At what biaxial strain in the (001) plane does MnFe3Co2 (P4/mmm) reach a density of 8.447 g/cm³, to within 0.009 g/cm³? I run PBE calculations in VASP to answer that. I can run the calculations at -3, -2, -1 and 0 % and at no other settings.

At 0 %, the first run comes out at 8.261 g/cm³. At this point the result is too low, and stretching a crystal usually lowers its density. That points to −2 %, and the run there gives 8.393 g/cm³. From the last two runs, a linear estimate gives about −2.8 %. The nearest available setting is −3 %, and there I get 8.449 g/cm³. At −3 % I get 8.449 g/cm³, which is within range of 8.447 g/cm³. That takes three runs.